At which pressure does the band gap of GaN (zinc blende) hit 1.62 eV, within 0.02 eV? We find out by running PBEsol calculations in the unnamed plane-wave code. Keep in mind that the calculations can only be done at -2, -1, 0, 0.9, 2.1, 4.5, 9, 15, 22.5 and 30 GPa.

The first run, at 0 GPa, gives 1.70 eV. That is too high, and one run does not show which way to move, so the second run goes at 9 GPa. It gives 1.98 eV. The straight line through the two most recent runs hits the target around -2.57 GPa. At -2 GPa, the nearest available setting, we get 1.63 eV. Good enough: it is inside the tolerance band around 1.62 eV, so no further runs are needed.